### Selection of crystals of space group Pmmm that contain oxygen with a given density

Among 9 crystals of space group Pmmm that contain oxygen, a crystal with a density within 0.20 g/cm³ of 2.22 g/cm³ is sought. Each candidate is calculated in turn with PBE, using VASP. Each candidate's mean atomic mass is known beforehand and is given here.

```
candidate	mean atomic mass (u)
Ta2O5	63.1
TlO2	78.8
TaNbO	96.6
Si4O	25.7
MgCd3O4	53.2
Ho2O	115.3
Mg2BeSeO2	28.1
LiTaO2	55.0
GaInO2	54.1
```

The choice is guided by earlier results for crystals of space group Pmmm that contain oxygen, in which a higher mean atomic mass mostly coincides with a higher density.

We start with Ho2O, which gives 8.40 g/cm³.

This lies above the target. With its lower mean atomic mass of 53.2 u, MgCd3O4 is calculated next and gives 6.92 g/cm³.

Above the target, the search moves to a lower mean atomic mass and takes Si4O (25.7 u). This gives 2.34 g/cm³.

With a result inside the tolerance, this is the crystal sought, found after three runs.